In this section, the biaxial strain in the (001) plane was sought at which the band gap of Zr3HfO8 (P-4m2) reached 4.196 eV to within 0.006 eV. The runs were made with PBEsol in VASP 6.6.1. Only the settings -2.4, -1.6, -0.8 and 0 % were open to calculation.

The value obtained in the first run, at 0 %, was 4.074 eV. The opening run sat at the limit of the available settings and fell short of the target. With every remaining setting lying on one side, -0.8 % followed and gave 4.125 eV. A straight line through the last two runs reached the target at about -1.91 %. The nearest available setting was -1.6 %, which gave 4.158 eV. The last two runs, joined by a straight line, pointed to about -2.52 %. The next run was therefore made at -2.4 %, the nearest setting available, and gave 4.193 eV. The result was therefore close enough to the target of 4.196 eV, and no further runs were made.

The entries in the table below follow the sequence in which the calculations were performed.

```
strain (%)  band gap (eV)
0                   4.074
-0.8                4.125
-1.6                4.158
-2.4                4.193
```